Problem: find the biaxial strain in the (0001) plane at which the strain normal to the plane of VMoN2 (P6_3/mmc) reaches -0.501 % within 0.100 %. The strain normal to the plane is calculated with MACE-MPA-0 in MACE. Runs can be performed at -1.6, -0.8, +0.8 and +1.6 %, and at no other setting.

Run 1: at -0.8 %, result 0.513 %. The current result is too high, and a crystal that is stretched in a plane usually gets thinner across it. The search therefore moves to +0.8 %. Result: -0.500 %. The value at +0.8 %, -0.500 %, satisfies the target of -0.501 %.